The task here is to find the biaxial strain in the (001) plane at which MnFeNi6 (P4/mmm) has a density of 8.373 g/cm³, allowing 0.010 g/cm³ either way. The calculations use MEAM in LAMMPS. The settings at which I am able to carry out runs are -1, 0, +1 and +2 %.

A run at 0 % comes first, and it yields 8.530 g/cm³. My result is too high at this point. Since stretching a crystal usually lowers its density, the next setting should be +1 %. It gives 8.454 g/cm³.

The linear estimate from the last two runs puts the target at about +2.1 %. The nearest setting I can use is +2 %, and there I get 8.380 g/cm³. This result lies within the tolerance of the target value, so no further run is needed.